The question is which biaxial strain in the (0001) plane brings the density of NiBr2 (R-3m) to 5.12 g/cm³, within 0.01 g/cm³. Calculations with r2SCAN+rVV10 in VASP answer it. Runs are possible only at 0, +0.8, +1.6 and +2.4 %.

First setting: +2.4 %. Result: 5.00 g/cm³. So far the result is too low. Since stretching a crystal usually lowers its density, the next setting is +1.6 %. It gave 5.06 g/cm³. The linear estimate from the last two runs is about +0.80 %. The closest setting on offer is +0.8 %. The result is 5.11 g/cm³. The value falls inside the tolerance. The search took three runs in all.